**Screening lanthanum-doped crystals that contain oxygen for a specified change in volume per atom**

Which of 13 lanthanum-doped crystals that contain oxygen has a change in volume per atom of 1.7 %, within 0.3 %? The change in volume per atom is calculated with PBEsol in VASP, one candidate at a time. The distance to the site's neighbours of each candidate, known from earlier calculations, is listed below.

| candidate | crystal structure | defect | mean distance to neighbours (Å) |
|---|---|---|---|
| ZrHfO4 | Pc | La-doped, cell of 24 atoms | 2.37 |
| SrTiO3 | I4/mcm | La-doped, cell of 40 atoms | 2.71 |
| ZrHf2TiO8 | I-4 | La-doped, cell of 48 atoms | 2.34 |
| ZrHf3O8 | Amm2 | La-doped, cell of 24 atoms | 2.40 |
| Ba2H3NO6 | P-62m | La-doped, cell of 24 atoms | 2.71 |
| Zr2HfTiO8 | I-4 | La-doped, cell of 48 atoms | 2.34 |
| Hf3TiO8 | I-42m | La-doped, cell of 24 atoms | 2.35 |
| HfWO4 | P4/mmm | La-doped, cell of 24 atoms | 2.38 |
| Ba2TaGaO6 | Fm-3m | La-doped, cell of 40 atoms | 2.76 |
| YTaO4 | P2_1 | La-doped, cell of 24 atoms | 2.41 |
| Sr2ZrHfO6 | I4/m | La-doped, cell of 30 atoms | 2.68 |
| SrHfO3 | I4/mcm | La-doped, cell of 30 atoms | 2.68 |
| Na2CaOF2 | P4/mmm | La-doped, +1% biaxial strain in the (001) plane, cell of 24 atoms | 2.36 |

Earlier results for lanthanum-doped crystals that contain oxygen show that a larger distance to the site's neighbours mostly goes with a smaller change in volume per atom. This guides the choice of candidates.

1. The first candidate is La-doped SrTiO3, with a change in volume per atom of 0.1 %.
2. The result lies below the target, so La-doped Sr2ZrHfO6 is tried next, as its distance to the site's neighbours is smaller (2.68 Å). It gives 0.0 %.
3. The result for La-doped Sr2ZrHfO6 moved away from the target, against the rule of thumb, so distance to the site's neighbours is not all that counts. As the result is too low, La-doped YTaO4 is taken next, its distance to the site's neighbours of 2.41 Å being smaller. The calculation gives 1.6 %.

That is close enough to the target, and this crystal is the one looked for.